## Tuning the Fermi velocity of Sb (Pm-3m) by pressure

At what pressure is the Fermi velocity of Sb (Pm-3m) equal to 16.864 ×10⁵ m/s, within 0.030 ×10⁵ m/s? We answer with LDA runs in CP2K. The available settings are limited to 0, 2, 4, 6 and 8 GPa.

Run 1, at 0 GPa, gives 16.212 ×10⁵ m/s. Result of the first run: too low, at the end of the range. Hence the search continues on the one remaining side, with 4 GPa, which gives 16.595 ×10⁵ m/s. The last two runs, joined by a straight line, meet the target at about 6.8 GPa. At 6 GPa, the nearest setting, the result is 16.747 ×10⁵ m/s. A linear estimate gives about 7.5 GPa. The nearest setting that can be run is 8 GPa. It gives 16.879 ×10⁵ m/s. This lies within the tolerance, so the search ends after four runs.